# Tuning the volume per atom of BaZr2SnO6 (Pmm2) by share of Zr replaced by Hf

The question for BaZr2SnO6 (Pmm2) is which share of Zr replaced by Hf puts its volume per atom at 14.48 Å³, allowing 0.02 Å³ either way. We find out with PBEsol calculations in VASP. Only the settings 0, 25, 50, 75 and 100 % were available for the calculations.

Starting with 50 %, we get 14.38 Å³. Since the value is too low and one run leaves the direction open, we add a run at 0 %, giving 14.57 Å³. From the last two runs, a linear estimate gives about 24 %. We take the nearest available setting, 25 %, and obtain 14.48 Å³. Since the result now agrees with the target within the tolerance, no further runs are needed.

The table below lists all the runs described above, in the order in which they were made.

| share replaced (%) | volume per atom (Å³) |
|---|---|
| 50 | 14.38 |
| 0 | 14.57 |
| 25 | 14.48 |